Screening crystals that contain niobium for a specified formation energy

This entry documents a search among 15 crystals that contain niobium for a formation energy of −1.64 eV/atom (tolerance 0.03 eV/atom), evaluating candidates individually with PBE+D3(BJ) in VASP. Each candidate's mean nearest-neighbour distance has already been calculated. The values are given in the table below.

| candidate | structure | mean nearest-neighbour distance (Å) |
|---|---|---|
| NbMo3S8 | P-6m2 | 2.415 |
| NbWSn2S8 | P3m1 | 2.517 |
| NbPBr | P3m1 | 2.543 |
| NbIBrO | C2 | 2.289 |
| ZrNb2WSe8 | Imm2 | 2.587 |
| Ti2NbSnS8 | P-1 | 2.448 |
| NbBiBr8 | C2/m | 2.604 |
| Nb2W2Se7S | Pm | 2.513 |
| Nb3MoS8 | P-6m2 | 2.449 |
| Nb2ReWS8 | P3m1 | 2.429 |
| NbWMo2Se8 | P-6m2 | 2.546 |
| NbW3SeS7 | Pm | 2.422 |
| NbAlAs2Br2 | P2/m | 2.606 |
| NbAlP2I2 | P2/m | 2.552 |
| Nb2WMoS8 | P3m1 | 2.433 |

Earlier results for crystals that contain niobium show that those with a larger mean nearest-neighbour distance mostly have a higher formation energy. This guides the choice of the next candidate.

The first candidate is NbWSn2S8, with a formation energy of −0.57 eV/atom.

As the result exceeds the target, the next candidate should have a smaller mean nearest-neighbour distance. NbIBrO, with 2.289 Å, yields −1.63 eV/atom.

The result is close enough to −1.64 eV/atom, so this is the crystal that was looked for. The search took two runs.